# Screening crystals of space group I4/m for a chosen formation energy

Among 12 crystals of space group I4/m, find one with a formation energy of -2.912 eV/atom (tolerance 0.100 eV/atom). Calculations: PBEsol in GPAW 26.7.0, one candidate per run.

Known mean atomic mass of each candidate:

| candidate | mean atomic mass (u) |
|---|---|
| La2ScAlO6 | 44.6 |
| Sr2HfPbO6 | 65.7 |
| Sr2ScVO6 | 36.7 |
| Ca2ZrSnO6 | 38.6 |
| Sr2CuSO6 | 36.7 |
| MnAu4 | 168.6 |
| Sr2CuWO6 | 51.9 |
| Ba2LaVO6 | 56.1 |
| Sr2CaReS6 | 59.4 |
| Ba2CuMoSe6 | 90.8 |
| Sr2ZnTeO6 | 46.4 |
| Rb2KScF6 | 36.9 |

The choice uses a trend from earlier results for crystals of space group I4/m: where the mean atomic mass is higher, the formation energy is mostly higher too.

I started with Rb2KScF6. Its formation energy comes out as -3.311 eV/atom. As the value fell short of the target, Sr2ZnTeO6, whose mean atomic mass is higher at 46.4 u, was calculated next and gave -2.109 eV/atom. A linear estimate from the last two points gives a mean atomic mass of about 40.1 u. Ca2ZrSnO6 (38.6 u) is nearest and gives -2.823 eV/atom. It matches -2.912 eV/atom, which ends the search after three runs.